Finding the wanted maximum gap near the Fermi level among point defects in crystals that contain carbon

Using PBEsol in GPAW, we calculate the maximum gap near the Fermi level of 10 point defects in crystals that contain carbon one at a time until one lies within 0.1 eV of 1.7 eV.

Previous calculations provide the distance to the site's neighbours of each candidate. The table lists them.

```
candidate,crystal structure,defect,mean distance to neighbours (Å)
Hf2Si3C5,P3m1,"B-doped, cell of 30 atoms",2.0424
Si4GeC5,I-4,"In-doped, cell of 40 atoms",2.1497
TiSiC2,P3m1,11.1% Bi,2.1967
VInC2,Cm,"11.1% Hf, +1.5% biaxial strain in the (11-20) plane",2.1547
Si3GeC4,P3m1,"As-doped, cell of 32 atoms",2.2417
CaCO3,R-3c,25% Cu,2.1502
SiC,Cmc2_1,"6.25% N, −1% biaxial strain in the (10-10) plane",1.9096
Si3GeC2,C2,25% As,2.3515
SiC3,P3m1,"In-doped, cell of 36 atoms",2.0323
GeC,P3m1,"Ga-doped, cell of 30 atoms",2.0383
```

Earlier results for point defects in crystals that contain carbon show that those with a larger distance to the site's neighbours mostly have a smaller maximum gap near the Fermi level. This guides the choice of the next candidate. We start with As-doped Si3GeC4 and obtain a maximum gap near the Fermi level of 0.6 eV. The value is too low. In-doped Si4GeC5, with a smaller distance to the site's neighbours of 2.1497 Å, comes next and gives 1.4 eV. We need a higher value and therefore a smaller distance to the site's neighbours. The next candidate, B-doped Hf2Si3C5 (2.0424 Å), yields 0.8 eV. Against expectation, B-doped Hf2Si3C5 moved the result away from the target. The distance to the site's neighbours alone does not decide, and the search continues. Since the value is below the target, the next choice is SiC with 6.25% N, whose distance to the site's neighbours is smaller at 1.9096 Å. The result is 1.7 eV. This crystal is the one that was looked for, and the search ends.